This search looked for a crystal among 10 crystals with the wurtzite structure with an estimated Vickers hardness of 58 GPa, within 1 GPa. The estimated Vickers hardness was computed one candidate at a time, with PBE in the unnamed plane-wave code. The table below lists the bulk modulus of each candidate, taken from earlier calculations.

| candidate | bulk modulus (GPa) |
|---|---|
| AlP | 82.65 |
| InN | 121.76 |
| BN | 371.48 |
| InSb | 36.66 |
| GaP | 76.60 |
| AlN | 193.19 |
| InP | 59.40 |
| GaN | 172.37 |
| SiGe | 73.93 |
| SiC | 213.50 |

Earlier results for crystals with the wurtzite structure showed that those with a higher bulk modulus mostly had a higher estimated Vickers hardness, and this was used to guide the choice of candidates.

The search began with GaP. Its estimated Vickers hardness came out as 8 GPa. This was too low, so a crystal with a higher bulk modulus was chosen next: SiC, whose bulk modulus was 213.50 GPa. It gave 28 GPa. To bring the value up, a candidate with a higher bulk modulus was needed. The choice was BN, at 371.48 GPa, and its result was 58 GPa. At 58 GPa, BN was close enough to 58 GPa, and the search was complete after three runs.